## Which of the crystals that contain oxygen had the band gap we wanted

We had 11 crystals that contain oxygen and wanted one with a band gap of 3.9 eV, give or take 0.1 eV. Each candidate took its own PBE+D3 calculation in Quantum ESPRESSO 7.5, one after the other. The geometries came from an earlier relaxation with PBE. This was the mean atomic mass we already knew for each candidate:

| candidate | mean atomic mass (u) |
|---|---|
| In2O3 (P6/mmm) | 56 |
| Na2CaOF2 (P4/mmm) | 23 |
| GeSnO4 (I-4) | 43 |
| SiO2 (C222_1) | 20 |
| SiGeO4 (Cmmm) | 27 |
| MgZnO2 (P-4m2) | 30 |
| Mg3ZnO4 (Pm-3m) | 25 |
| Cs6IClO2 (P-6m2) | 99 |
| AlInCu2O4 (P-31m) | 42 |
| Na2CO3 (C2/m) | 18 |
| ZnO (wurtzite) | 41 |

We relied on a trend from earlier results for crystals that contain oxygen: a higher mean atomic mass mostly came with a smaller band gap.

First up was Na2CaOF2. Its band gap was 2.2 eV.

To bring the value up, the next pick had a lower mean atomic mass. It was Na2CO3, whose mean atomic mass was 18 u, and the result was 3.9 eV.

That result met the target, and we were done after two runs.